### Worked example: which of the crystals of space group P4/mmm has the wanted Fermi velocity

There are 10 candidates, all of them crystals of space group P4/mmm. We want one with a Fermi velocity of 4.136 ×10⁵ m/s, accurate to 0.200 ×10⁵ m/s. The calculations use PBEsol, run in VASP 6.6.1.

Earlier calculations give the volume per atom of each candidate. The table below lists these values.

| candidate | volume per atom (Å³) |
|---|---|
| InCu2Sn | 17.539 |
| HfIr | 16.889 |
| NiCu2Ru | 11.791 |
| YPbBi2 | 28.667 |
| LaPbBi2 | 29.914 |
| MnSi2 | 12.980 |
| SrAgO2 | 14.550 |
| Fe3Pt | 12.366 |
| Ti2RuMo | 14.671 |
| InPbSe2 | 26.677 |

Earlier results give us a guide for crystals of space group P4/mmm. The volume per atom and the Fermi velocity mostly rise together in them. So a larger volume per atom points to a higher Fermi velocity.

The first candidate is MnSi2. Its Fermi velocity comes out as 5.054 ×10⁵ m/s. That value is too high. A smaller volume per atom should help, so we try NiCu2Ru (11.791 Å³). The result is 2.092 ×10⁵ m/s. A straight line through the last two results puts the target at a volume per atom of about 12.611 Å³. Of the remaining crystals, Fe3Pt comes nearest, with 12.366 Å³. It gives 2.601 ×10⁵ m/s. The results so far, together with the rule that guided the search, place the wanted crystal at a volume per atom between 12.366 Å³ and 12.980 Å³. None of the untried candidates has a volume per atom in that range. The closest result was that of MnSi2, at 5.054 ×10⁵ m/s. The search therefore ends here without a match.